Among 11 films that contain aluminium, one with an ionisation energy of 5.95 eV, within 0.04 eV, is sought. Calculations use LDA in CP2K 2026.2, for one candidate at a time. Before these calculations, the structures were relaxed with a different method, PBEsol.

Earlier calculations give the band gap of each candidate. The table lists these values.

```
candidate           crystal structure    film  band gap (eV)
AlInP2(11-20)                    P3m1  10.0 Å          1.397
AlGa3As2P2(11-20)                 R3m   3.9 Å          1.710
KTi2AlO6(110)                    Amm2   4.3 Å          3.146
GaAl3N4(010)                       Cm   7.8 Å          2.476
AlN(11-20)                   wurtzite   6.2 Å          2.889
Al2Ga2InAs5(11-20)                R3m   8.1 Å          1.022
AlInSbAs(11-20)                   R3m   3.9 Å          0.955
InAlSb2(11-20)                   P3m1   6.7 Å          0.470
ScAl2InO6(10-10)                P-3m1  11.2 Å          1.808
Al2In2AsN3(010)                    Cm   7.0 Å          0.878
Al3In2As5(100)                   Imm2   8.3 Å          1.137
```

Among films that contain aluminium, earlier results link a larger band gap to a higher ionisation energy in most cases. This guides the search.

For Al2Ga2InAs5(11-20), the first candidate, the ionisation energy is 5.17 eV. The result is too low. We turn to a larger band gap and choose GaAl3N4(010) (2.476 eV). It yields 5.95 eV. This crystal meets the target of 5.95 eV. No more candidates need testing.